Reaching a target bulk modulus in InN (zinc blende) by varying the share of In replaced by Al

The task is to find the share of In replaced by Al that brings the bulk modulus of InN (zinc blende) to 155.38 GPa, within 4.00 GPa. Each run is an r2SCAN calculation in the unnamed plane-wave code. Runs are available only at 0, 25, 50, 75 and 100 %.

The starting point is 50 %. There the value is 172.95 GPa.

The value lies above the target. One point does not fix the direction. So we try 25 % next, which gives 156.08 GPa.

This meets the target within the tolerance. The search took two runs.